The target is a volume per atom of 22.9 Å³ for GaCd2AgS4 (I-42m), within 0.2 Å³. The corresponding share of S replaced by Se is located by a sequence of PBEsol calculations in the unnamed plane-wave code. Calculations can be carried out only at 0, 25, 50, 75 and 100 %.

The search begins at 50 %, where the value is 24.4 Å³. This is too high, and a single run does not show in which direction to move. A second run is therefore made at 100 %, giving 26.2 Å³. Linear estimation from the last two results places the target near 8 %. The closest setting available is 0 %, where the value is 22.8 Å³. Since this is within the tolerance, the search terminates here, having required three runs.